Screening crystals that contain gallium for a given volume per atom

This section searches 14 crystals that contain gallium for a volume per atom of 12.04 Å³ within 0.60 Å³, calculating one candidate after another with PET-OMat-S in UPET.

The following table gives the known mean atomic mass of all candidates.

| candidate | structure | mean atomic mass (u) |
|---|---|---|
| AlGa2N3 | P-3m1 | 34.7 |
| AlGaIn2Se3S3 | P1 | 65.9 |
| Ga3AlN4 | R-3m | 36.5 |
| Al4GaCu5 | P4/mmm | 49.5 |
| AlGa2As3 | Cm | 65.2 |
| CaLiGaP2 | I-4m2 | 35.7 |
| Mg4Ga2O7 | P6_3/mmc | 26.8 |
| Al3GaInBN6 | Cm | 30.0 |
| Zn3GaNi3Sb | Amm2 | 70.5 |
| AlGaW6 | Pm-3 | 150.0 |
| Y2Sc4GaN7 | R3m | 37.5 |
| GaIn3Sb2As2 | Cm | 100.9 |
| GaBSbP3 | P3m1 | 49.2 |
| SrGa2CdPd | P4/nmm | 89.2 |

The choice is guided by earlier results for crystals that contain gallium, in which a higher mean atomic mass was mostly accompanied by a larger volume per atom. Calculation begins with AlGa2N3, which gives 9.31 Å³. The value is below the target, which calls for a higher mean atomic mass. GaBSbP3, at 49.2 u, gives 19.98 Å³. A straight line through the last two results puts the target at a mean atomic mass of about 38.4 u. Of the crystals left, Y2Sc4GaN7 comes nearest, with 37.5 u, and gives 12.17 Å³. This crystal is the one sought, and the search ends after three runs.